The search looked for a minimum direct gap of 0.48 eV, within 0.06 eV, among 15 crystals that contain silicon. Each candidate was calculated in turn in FLEUR at the PBE level. Before these calculations, all structures had been relaxed with PBEsol. Below, the already known mean atomic mass is listed for every candidate.

| candidate | structure | mean atomic mass (u) |
|---|---|---|
| SiPbC2 | P-4m2 | 64.83 |
| SiGe | Pmma | 50.36 |
| SiGe | Imm2 | 50.36 |
| Si5Sn | Imm2 | 43.19 |
| SiGe2PbO8 | Cmmm | 42.38 |
| SiGe2 | P-3m1 | 57.78 |
| Si5Ge3 | Cm | 44.79 |
| Si5Ge | P-3m1 | 35.51 |
| TiSi2C3 | I-4m2 | 23.34 |
| TiSiC2 | P3m1 | 24.99 |
| SiO2 | fluorite | 20.03 |
| SiGeSn2O8 | Pm | 38.84 |
| Si5Ge3 | P-43m | 44.79 |
| SiGe3O8 | Immm | 31.16 |
| Si7Sn | Amm2 | 39.41 |

Among crystals that contain silicon, a higher mean atomic mass had mostly gone with a smaller minimum direct gap in earlier results. The choice was guided by this.

1. First, SiGe2PbO8 was taken, giving a minimum direct gap of 0.77 eV.
2. Since the value exceeded the target, the next candidate was SiGe (Imm2), with a higher mean atomic mass of 50.36 u. Its result was 0.46 eV.

This crystal matched the target of 0.48 eV, and the search was ended after two runs.